The question here is which of 10 films with (11-20) faces that contain nitrogen has a band gap of 2.04 eV, within 0.08 eV. The band gap is calculated with PBE in CP2K 2026.2, one candidate at a time. Here is the mean nearest-neighbour distance of each candidate, as known from earlier calculations:

```json
[
  {"candidate": "NbN(11-20)", "crystal structure": "WC type", "film": "8.8 Å", "mean nearest-neighbour distance (Å)": 2.169},
  {"candidate": "WN(11-20)", "crystal structure": "WC type", "film": "8.5 Å", "mean nearest-neighbour distance (Å)": 2.129},
  {"candidate": "ScAlN2(11-20)", "crystal structure": "R3m", "film": "9.8 Å", "mean nearest-neighbour distance (Å)": 1.924},
  {"candidate": "BN(11-20)", "crystal structure": "wurtzite", "film": "6.4 Å", "mean nearest-neighbour distance (Å)": 1.498},
  {"candidate": "TiMoN2(11-20)", "crystal structure": "P-6m2", "film": "8.7 Å", "mean nearest-neighbour distance (Å)": 2.060},
  {"candidate": "Al2PN(11-20)", "crystal structure": "P3m1", "film": "6.9 Å", "mean nearest-neighbour distance (Å)": 1.970},
  {"candidate": "ScInN2(11-20)", "crystal structure": "R-3m", "film": "6.6 Å", "mean nearest-neighbour distance (Å)": 2.133},
  {"candidate": "Al2Ga5In3N10(11-20)", "crystal structure": "–", "film": "8 Å, Al at the surface", "mean nearest-neighbour distance (Å)": 1.927},
  {"candidate": "TaNb2N3(11-20)", "crystal structure": "–", "film": "9 Å, Ta at the surface", "mean nearest-neighbour distance (Å)": 2.150},
  {"candidate": "HfNb2N3(11-20)", "crystal structure": "–", "film": "9 Å, Hf at the surface", "mean nearest-neighbour distance (Å)": 2.162}
]
```

Among films with (11-20) faces that contain nitrogen, a larger mean nearest-neighbour distance has mostly gone with a smaller band gap in earlier results. That helped decide which candidate to try.

The first candidate was BN(11-20), with a band gap of 3.64 eV. Since the result is above the target, I moved to a larger mean nearest-neighbour distance and took ScAlN2(11-20) (1.924 Å), which gave 2.00 eV. Since that is close enough to 2.04 eV, this crystal is the one the search was meant to find, and the search ends after two runs.